The aim is to find, among 14 crystals that contain yttrium, one with an effective electron mass of 0.90 mₑ, to within 0.03 mₑ. The effective electron mass is calculated with PBE in the unnamed plane-wave code, one candidate at a time.

The table sets out the band gap of every candidate, as known from earlier calculations.

```
candidate           band gap (eV)
YScInN3 (Amm2)              1.048
YAl3Ga2N6 (Cm)              2.304
YNbO4 (Cmmm)                2.282
La2Y2Al2O9 (P3m1)           1.805
YScAlBiO6 (R3)              2.650
YF3 (Fm-3m)                 5.726
YScSiGeO7 (P1)              4.520
YScAl2In4N8 (Fmm2)          0.458
YSc4InN6 (C2)               0.763
YInSiGeO7 (P1)              3.115
LuYO3 (R-3c)                3.129
YInN2 (I4/mmm)              0.635
YGa3O6 (R3)                 2.662
YAl2InN4 (Cmmm)             0.768
```

The choice is guided by earlier results for crystals that contain yttrium: where the band gap is larger, the effective electron mass is mostly larger too.

1. The search starts with La2Y2Al2O9, which gives 0.67 mₑ.
2. As the value is below the target, YGa3O6 is chosen next for its larger band gap of 2.662 eV. It yields 0.28 mₑ.
3. YGa3O6 runs against the expected trend and moves away from the target. Other factors besides the band gap play a part. The search continues. As the value is below the target, YF3 is chosen next for its larger band gap of 5.726 eV. It yields 0.91 mₑ.

Close enough to 0.90 mₑ, so this crystal is the one looked for.